The aim is to determine at which share of Se replaced by Te the ionisation energy of HfSeS (single layer) reaches 5.50 eV, within 0.05 eV. This is addressed with calculations at the r2SCAN level in VASP. Calculations are available only at 0, 25, 50 and 75 %.

At 75 %, the starting point, the calculation gives 5.12 eV.
A value that is too low at the very edge of the range leaves only one direction open. Accordingly, 25 % is tried next, with a result of 5.76 eV.
The last two results, joined by a straight line, point to about 45 %. The nearest available setting is used, at 50 %, and gives 5.49 eV.
The value is thus close enough to the target of 5.50 eV, and the search concludes.